# Control of minimum direct gap in GaSe (R3m) by biaxial strain in the (0001) plane

We determine, with PBE+D3 calculations in GPAW, the biaxial strain in the (0001) plane that brings the minimum direct gap of GaSe (R3m) to 0.98 eV within 0.05 eV. Calculations are available only at -2, -1, 0, +1 and +2 %.

The search begins at −2 %, with a result of 1.21 eV.

The value from the first run, at the end of the range, is too high. The search therefore continues on the one remaining side with −1 %, which yields 0.96 eV.

The target value 0.98 eV is reached within the tolerance, which ends the search.

By interpolation, the setting for exactly 0.98 eV is about −1.08 %.